### Target volume per atom of LaLuO3 (P2_1/m) and the corresponding biaxial strain in the (100) plane

The aim is to establish, by PET-OMat-S+D3(BJ) calculations in UPET 0.3.1, the biaxial strain in the (100) plane at which the volume per atom of LaLuO3 (P2_1/m) equals 14.469 Å³ to within 0.030 Å³. Only the settings -1.2, 0, +1.2 and +2.4 % are available for calculation.

A first calculation at 0 % yields 14.232 Å³. With the current result too low, the search moves to +1.2 %, because stretching a crystal usually gives it more volume. The new value is 14.385 Å³. A straight line through the last two runs suggests +1.9 %. The nearest setting that can be used is +2.4 %, giving 14.539 Å³. Neither +1.2 % nor +2.4 % gives a result within tolerance, although the target of 14.469 Å³ lies between them and no setting sits between the two. The closer of the pair is +2.4 %, with 14.539 Å³. Interpolating linearly gives an estimate of about +1.9 %.